For FeNi (P4/mmm), we search for the pressure that gives a lattice parameter c of 3.57 Å within 0.01 Å. The calculations use PBE in GPAW 26.7.0. Only the settings 0, 5, 10 and 20 GPa are open to calculation.

We start at 0 GPa and obtain 3.59 Å.

The value so far is too high. Since pressure usually shortens the lattice parameters, the next run moves to 10 GPa, which gives 3.54 Å.

A straight line through the two latest results crosses the target near 4.0 GPa. We therefore calculate at 5 GPa, the nearest setting, and get 3.56 Å.

The result meets the target within the tolerance, and the search stops after three runs.